## A search over the pressure for a target lattice parameter c in HfTi2TaSi4 (Pmm2)

The aim is a lattice parameter c of 4.44 Å for HfTi2TaSi4 (Pmm2), within 0.01 Å, by changing the pressure. Each setting was calculated with PBE, using VASP. Since the calculations can only be done at 0, 3, 6 and 9 GPa, the question really comes down to which of these settings gets closest.

A first run at 0 GPa gives 4.60 Å. The current result is too high, and pressure usually shortens the lattice parameters. Putting those two together, the next setting to try was 6 GPa. It gave 4.44 Å. That is within the tolerance, so the search stops here.